Finding the biaxial strain in the (10-10) plane at which Zr3N2 (R-3c) reaches the wanted volume per atom

We look for the biaxial strain in the (10-10) plane at which Zr3N2 (R-3c) has a volume per atom of 14.41 Å³, within 0.02 Å³. All runs use r2SCAN in VASP 6.6.1. Runs are possible only at -1.5, -1, -0.5 and 0 %.

Run 1 at -1.5 % gives 14.19 Å³. So far the result is too low, and stretching a crystal usually gives it more volume. The search therefore moves to -1 %, giving 14.28 Å³.

A linear estimate from the last two runs puts the target near -0.28 %. We run at -0.5 %, the closest available setting, and get 14.37 Å³. The change went the right way but not far enough. Moving on to 0 % gives 14.48 Å³. Outcome: no suitable setting. The results for the neighbours -0.5 % and 0 % enclose 14.41 Å³, both outside the tolerance. -0.5 % is closest, giving 14.37 Å³. The line through both results meets the target at roughly -0.32 %.